### Searching among single layers for a chosen electron affinity

We look for a crystal with an electron affinity of 3.791 eV, within 0.060 eV, among 9 single layers, calculating one candidate after another with r2SCAN+D3(BJ) in GPAW 26.7.0.

The band gap of every candidate is known from earlier calculations and is listed here.

| candidate | band gap (eV) |
|---|---|
| MgCd2Cl6 | 4.886 |
| Zr2HfSe6 | 0.891 |
| MnS2 | 0.814 |
| Sb2TeSe2 | 1.042 |
| NbS2Br2 | 1.912 |
| AsPTe3 | 0.545 |
| GeSn3Se8 | 0.721 |
| InTe | 1.986 |
| SiSbTe3 | 1.329 |

Among single layers, a larger band gap has usually gone together with a smaller electron affinity. That pattern steers the search. For MnS2, the first crystal calculated, the electron affinity is 5.293 eV. The last result is too high. Going to a larger band gap means MgCd2Cl6, with 4.886 eV, and its result is 3.465 eV. The result falls short, pointing to a crystal with a smaller band gap. We take InTe, at 1.986 eV, and obtain 3.692 eV. Too low, so we turn to a smaller band gap, choosing SiSbTe3 (1.329 eV), which gives 3.792 eV. This crystal is the one the search set out to find.